**Choosing among point defects in crystals that contain silver by change in volume per atom**

Which of 12 point defects in crystals that contain silver has a change in volume per atom of −3.5 %, to within 0.2 %? The change in volume per atom is calculated for one candidate at a time, with r2SCAN in VASP. The table below lists the distance to the site's neighbours of every candidate, taken from earlier calculations.

```
candidate,crystal structure,defect,mean distance to neighbours (Å)
AgPtBi2,P-3m1,"Sb-doped, cell of 36 atoms",2.849
ScAgS2,R3m,"Sb-doped, cell of 28 atoms",2.884
AgSbTe2,R-3m,"Pb-doped, cell of 28 atoms",3.160
Al3Ag,Cmmm,"Cu-doped, cell of 32 atoms",2.784
BeAg2SnS4,I-4,"Ge-doped, cell of 32 atoms",2.245
AgO,P4_2/mmc,6.25% N,2.082
Cs2AgBiBr6,Fm-3m,"Mg-doped, cell of 40 atoms",2.715
Ag5Pb2O6,P-31m,25% As,1.868
ZnAg3,P6_3/mmc,16.7% Cu,2.834
AlCu2Ag,Pm,25% Au,2.746
Mg3InAg4,R-3m,"Au-doped, cell of 32 atoms",3.051
AlAg,Pm,"Ga-doped, cell of 32 atoms",2.854
```

Among point defects in crystals that contain silver, a larger distance to the site's neighbours has mostly gone with a larger change in volume per atom in earlier results. This helps us decide which candidate to try.

1. For AlCu2Ag with 25% Au, the first candidate, the calculated change in volume per atom is 0.0 %.
2. Since the value is too high, we try AgO with 6.25% N, whose distance to the site's neighbours is smaller at 2.082 Å. The result is −0.5 %.
3. To bring the value down, we pick a crystal with a smaller distance to the site's neighbours: Ag5Pb2O6 with 25% As, at 1.868 Å. This gives −3.4 %.

This crystal meets the requirement, so no further candidates need to be checked.